## Matching a set electron affinity within films that contain antimony

Which of the 14 films that contain antimony reaches an electron affinity of 4.03 eV, within 0.03 eV, follows from calculations with PBE in SIESTA 5.4.2, run for one candidate at a time. The crystal structures come from an earlier relaxation with a different method, PBEsol.

Earlier calculations provide the band gap of every candidate. The table shows these values.

| candidate | crystal structure | film | band gap (eV) |
|---|---|---|---|
| GaInSb2(11-20) | P3m1 | 8.9 Å | 1.03 |
| GaSb(110) | zinc blende | 10.8 Å | 0.56 |
| AlIn4Sb2P3(010) | R3m | 4.3 Å | 1.69 |
| AlSb(110) | zinc blende | 19.6 Å | 0.63 |
| In3Sb2As(11-20) | P3m1 | 4.5 Å | 1.33 |
| BiSb(11-20) | R3m | 8.9 Å | 0.17 |
| KSbO3(11-20) | R-3 | 5.4 Å | 2.53 |
| Ga3SbAs2(100) | Imm2 | 8.3 Å | 0.94 |
| KNa2SbS4(001) | I-42m | 7.8 Å | 2.44 |
| Ga3In2SbAs4(010) | Cm | 8.4 Å | 1.07 |
| GaIn2Sb3(11-20) | P3m1 | 6.8 Å | 0.15 |
| Al6SbAs3P2(010) | Cm | 12.1 Å | 0.71 |
| GaIn4Sb3As2(11-20) | R3m | 8.9 Å | 0.93 |
| AlGa2Sb2P(11-20) | P3m1 | 8.4 Å | 0.82 |

The search relies on a trend from earlier results for films that contain antimony: where the band gap is larger, the electron affinity is mostly smaller.

The first candidate is GaSb(110). Its electron affinity is 3.79 eV.

Since the value lies below the target, the search picks GaIn2Sb3(11-20), whose band gap of 0.15 eV is smaller. It gives 4.31 eV.

The last two results, joined by a straight line, point to a band gap of about 0.37 eV. BiSb(11-20) (0.17 eV) lies nearest and gives 4.05 eV.

With this match, the search concludes after three runs.